Setting the density of ZnCdTe2 (P3m1) through the biaxial strain in the (0001) plane

Here is the question. At which biaxial strain in the (0001) plane does the density of ZnCdTe2 (P3m1) reach 5.57 g/cm³, within 0.01 g/cm³? We answer it with r2SCAN calculations in VASP 6.6.1. The catch is that runs exist for -1, 0, +1 and +2 % and for nothing in between.

The search begins at +2 %, which gives 5.49 g/cm³. The value came out too low. What we know is that stretching a crystal usually lowers its density. So 0 % is the sensible next step. It gives 5.65 g/cm³.

Draw a straight line through the last two runs. It hits the target at about +1.0 %. The nearest setting we can use is +1 %, and it gives 5.57 g/cm³. This is close enough to 5.57 g/cm³. We are done, after three runs.

Below is the full list of runs. Each row is one run, in the order it was made.

| strain (%) | density (g/cm³) |
|---|---|
| 2 | 5.49 |
| 0 | 5.65 |
| 1 | 5.57 |